The mean nearest-neighbour distance of ScAlO3 (R3c) should come to 1.906 Å, within 0.002 Å. Runs with LDA in Quantum ESPRESSO 7.5 search for the biaxial strain in the (0001) plane that gives it. We can run at -1.6, -0.8, 0, +0.8 and +1.6 % only.

The first run, at -1.6 %, gives 1.881 Å. Stretching a crystal usually moves its atoms apart. With the current value too low, the next setting is -0.8 %, which yields 1.888 Å.

Drawing a straight line through the last two results puts the target near +1.26 %. The closest available setting is +1.6 %, which gives 1.914 Å. A straight line through the two latest runs hits the target at about +0.86 %. At +0.8 %, the nearest available setting, the result is 1.905 Å. This meets the target of 1.906 Å within tolerance, and no further runs are needed.